Here the target is a density of 3.153 g/cm³, within 0.300 g/cm³. There are 15 crystals that contain nitrogen to choose from. We work through them one at a time with HSEsol in the unnamed plane-wave code.

The known values of mean atomic mass for the candidates are as follows.

```
candidate,structure,mean atomic mass (u)
Nb4VC2N3,P-6m2,48.86
WMoN,Imma,97.93
Nb4WC2N3,P-6m2,62.15
Nb4MoC2N3,P-6m2,53.36
Zr2CN,Pnnm,52.12
TiTa2NbN4,Pmm2,69.84
Mg2ZnC3N6,C2/m,19.51
TaNb4C2N3,P-6m2,61.86
V2AlN,P6_3/mmc,35.72
Ti2N,CdI2 type,36.58
Hf2CN,Pnnm,95.75
NbN,WC type,53.46
Zr2Nb2CN3,P4mm,52.79
Nb4CN2,I-4m2,58.81
Y3ZnN,Pm-3m,69.22
```

For crystals that contain nitrogen, earlier results link mean atomic mass and density. Where the mean atomic mass is higher, the density is mostly higher too. That steers the search.

1. The first candidate is Nb4VC2N3. Its density comes out at 7.872 g/cm³.
2. The result is above the target. We move to Mg2ZnC3N6, with a lower mean atomic mass of 19.51 u. Its result is 3.060 g/cm³.

So this crystal is the one sought. We stop here.